## Which biaxial strain in the (001) plane gives Mn2SeO (P-4m2) the wanted in-plane stress

At which biaxial strain in the (001) plane does Mn2SeO (P-4m2) reach an in-plane stress of −2.11 GPa, to within 0.20 GPa? This is settled by PBEsol calculations run in VASP. Only -2, -1, +1 and +2 % are available as settings for the runs.

Starting point −1 % yields −1.10 GPa. Result too high at this point. It is known that more stretching needs more tensile stress. Following that, −2 % was tried and gave −2.25 GPa. That is within tolerance, so the search stops here. Between the runs, interpolation places the exact target of −2.11 GPa at about −1.88 %.